# MgCd2S3 (P6_3mc): finding the biaxial strain in the (10-10) plane for a given band gap

The task is to find the biaxial strain in the (10-10) plane at which MgCd2S3 (P6_3mc) has a band gap of 1.288 eV, within 0.020 eV. The runs use LDA in CP2K. The set of possible settings is fixed. It consists of -1, 0, +1 and +2 %.

First run: 0 %, giving 1.401 eV. This is too high. One run does not show the direction. A second run at -1 % gives 1.403 eV.

The value moved away from the target. A run on the other side, at +1 %, gives 1.319 eV. From the last two runs, a straight line puts the target at about +1.7 %. At +2 % the value is 1.236 eV. The search ends without a match. The target 1.288 eV falls between the results for +1 % and +2 %, two neighbouring settings. Neither lies within the tolerance. +1 % comes closest, at 1.319 eV. Linear interpolation puts the target near +1.4 %.